### Finding the biaxial strain in the (0001) plane that gives AlBiO3 (R3m) the wanted minimum direct gap

I want to find the biaxial strain in the (0001) plane at which AlBiO3 (R3m) has a minimum direct gap of 3.009 eV, to within 0.008 eV. The runs use PBE in GPAW 26.7.0. The setup allows runs at -3, -2, -1 and 0 %, with no settings in between or beyond these.

First run: at 0 %, the value is 3.063 eV.

The value from the first run, taken at an end of the range, was too high. The settings left to try all lie on the same side of it. Of these, -2 % is next, with a result of 2.987 eV.

The straight line through the two latest points crosses the target at roughly -1.4 %. At -1 %, the nearest setting, the value is 3.026 eV.

Result: no suitable setting. -2 % and -1 % are adjacent, and the target of 3.009 eV falls between their values, though neither is within the tolerance. Of the two, -1 % is closer, giving 3.026 eV. Linear interpolation suggests the target would be met at about -1.4 %.